# Screening crystals of space group P-43m for elastic constant C44

Calculations with PET-OMat-S in UPET determine the elastic constant C44 of 10 crystals of space group P-43m, one at a time, until one comes to 71.85 GPa, within 3.00 GPa. Earlier calculations provide the mean nearest-neighbour distance of all candidates. They are listed here.

| candidate | mean nearest-neighbour distance (Å) |
|---|---|
| Hg4TeSe3 | 2.75 |
| Na3YZnSe4 | 2.72 |
| Mg4MoN4 | 2.10 |
| Si7Ge | 2.38 |
| Mg3Ag2Te4 | 2.84 |
| Si3As4 | 2.43 |
| Sn3As4 | 2.69 |
| Y3GaN4 | 2.14 |
| Be4SeS3 | 2.14 |
| Ge3As4 | 2.51 |

The choice among crystals of space group P-43m is guided by earlier results. Within crystals of space group P-43m, a larger mean nearest-neighbour distance mostly comes with a lower elastic constant C44.

A first calculation for Y3GaN4 yields 43.98 GPa.

With the value too low, the next candidate is Mg4MoN4, with a smaller mean nearest-neighbour distance (2.10 Å). It yields 73.83 GPa.

This crystal satisfies the target, and no further candidates are needed.